### FeB (Pnma): setting the volume per atom by means of the strain along [010] under uniaxial stress

Which strain along [010] under uniaxial stress brings the volume per atom of FeB (Pnma) to 7.849 Å³, within 0.004 Å³, was established by successive MACE-MPA-0 calculations with MACE. Only the settings -2.4, -1.2, 0, +1.2 and +2.4 % can be examined, as the runs are restricted to these values.

The value obtained at 0 %, the starting point, is 7.807 Å³.

It is known that stretching a crystal usually gives it more volume. As the result so far was too low, the search continued with +1.2 %, yielding 7.829 Å³.

The straight line connecting the two latest results crosses the target at about +2.3 %, and the nearest available choice, +2.4 %, gives 7.851 Å³.

This lies within the tolerance, and the search ended there.